We looked for a crystal among 8 crystals that contain selenium whose minimum direct gap is 1.11 eV, with a tolerance of 0.03 eV. Each candidate was calculated in turn with vdW-DF-C09 in SIESTA 5.4.2. Here is the mean atomic mass of each candidate, which is known before the search starts.

```
candidate,mean atomic mass (u)
GaSe (R3m),74.35
HfSeS (P-3m1),96.51
SbAsTe2Se (R3m),106.17
CsKCdSe2 (P-4m2),88.47
GeBi2Te3Se (R3m),136.05
ZnCdSe2 (R3m),83.93
MoSeS (R3m),68.99
PtSnSeS3 (P3m1),81.49
```

Earlier results for crystals that contain selenium show that those with a higher mean atomic mass mostly have a smaller minimum direct gap. We used this to guide which candidate to try.

We started with PtSnSeS3, which gives 1.18 eV.

Since this is too high, the next candidate should have a higher mean atomic mass. We chose CsKCdSe2 (88.47 u) and got 1.10 eV.

So this is the crystal we were looking for.